ScIn2N3 (Cmc2_1): transverse strain controlled by strain along [001] under uniaxial stress

For ScIn2N3 (Cmc2_1), the strain along [001] under uniaxial stress is sought at which the transverse strain comes to −0.288 % (within 0.030 %). The runs use MACE-MPA-0 in MACE. Runs are possible only at the following settings: -1, -0.5, +0.5 and +1 %.

First run: −1 %, giving 0.296 %.

The result so far is too high. As a crystal that is stretched in one direction usually shrinks across it, the search moves to −0.5 %, which yields 0.146 %.

The last two runs give a linear estimate of about +0.95 %. At +1 %, the nearest available setting, the result is −0.284 %.

The result is close enough to −0.288 %, and the search is complete after three runs.